A Fermi velocity of 8.22 ×10⁵ m/s, within 0.01 ×10⁵ m/s, was sought for NbB2 (P6/mmm) by varying the pressure. All runs were performed with PBE in GPAW 26.7.0. No settings other than 0, 2, 4 and 6 GPa can be used in the calculations.

At 0 GPa, the first calculation yielded 8.03 ×10⁵ m/s. Since the first run, at the outermost setting, gave too low a value, only one direction was left open. Accordingly, 4 GPa was examined next, and 8.16 ×10⁵ m/s was obtained. According to a straight line through the two latest results, the target lies at about 5.8 GPa. At 6 GPa, the nearest possible setting, 8.22 ×10⁵ m/s was obtained. This lies within the tolerance, and the search was ended after three runs.